## Setting the mean nearest-neighbour distance of SiC (R3m) by shear strain between [0001] and [1-100]

Target: a mean nearest-neighbour distance of 1.881 Å ± 0.001 Å for SiC (R3m). Setting varied: shear strain between [0001] and [1-100]. Method: PET-OMAD-S in UPET. Runs are available only at 0, +2.25, +4.5 and +6.75 %.

The search starts at 0 %, where the value is 1.886 Å. The starting run, at the edge of the range, returned a value above the target. This leaves settings on a single side. The run with +4.5 % follows and yields 1.875 Å.

The last two results, joined by a straight line, point to about +2.0 %. We run the nearest available setting, +2.25 %, and obtain 1.881 Å. This meets the target of 1.881 Å within the allowed deviation. No further runs are needed.

For reference, the runs are listed below in the order performed.

```
strain (%)  mean nearest-neighbour distance (Å)
0                                         1.886
4.5                                       1.875
2.25                                      1.881
```